At which biaxial strain in the (001) plane does LuSc5Ta2O14 (C2) reach a mean nearest-neighbour distance of 2.0276 Å, within 0.0004 Å? We answer this with PBEsol calculations in VASP 6.6.1. Only the settings 0, +1.2, +2.4 and +3.6 % are available for runs.

First, at +1.2 %: 2.0242 Å.

Next comes +2.4 %, chosen because stretching a crystal usually moves its atoms apart and the value so far is too low. This run gives 2.0275 Å.

Since this falls within the tolerance, no further run is needed.